Which of the crystals with the Heusler structure has the wanted density

Which of 12 crystals with the Heusler structure has a density of 14.54 g/cm³, within 0.10 g/cm³? We calculate the density for one candidate at a time with TPSS in VASP. The mean atomic mass needs no new calculation. Its values for all candidates are:

```
candidate  mean atomic mass (u)
AlGaNi2                    53.5
NiCu2Sn                    76.1
MnGaCo2                    60.6
MnGaNi2                    60.5
HfVFe2                     85.3
VAlFe2                     47.4
MnAlCu2                    52.3
MnGaPd2                    84.4
MnAlNi2                    49.8
MnGaPt2                   128.7
ZrInCu2                    83.3
Ba2AgSb                   126.1
```

For crystals with the Heusler structure, earlier results link a higher mean atomic mass to a higher density in most cases. The choice of candidates follows this rule. Starting with MnAlCu2, we get 6.86 g/cm³. This is too low, so the next candidate has a higher mean atomic mass: MnGaPt2, with 128.7 u. It gives 14.52 g/cm³. The search ends with this crystal, which meets the target after two runs.